I searched for the biaxial strain in the plane normal to [001] at which the calculated pressure of ZnS (zinc blende) equals -1.4 GPa within 0.1 GPa. All runs used PBE in the unnamed plane-wave code. I could run the calculations only at the following settings: -0.83, +1.12, +2.45 and +3.05 %.

At -0.83 %, the first calculation yielded 0.5 GPa.

It is known that stretching a crystal lowers the pressure in it. Because the current value was too high, this pointed to +1.12 % as the next setting, and the run there gave -0.6 GPa.

The last two runs, joined by a straight line, point to about +2.54 %. I therefore calculated at +2.45 % and obtained -1.4 GPa.

The result meets the target of -1.4 GPa within the tolerance, which ended the search after three runs.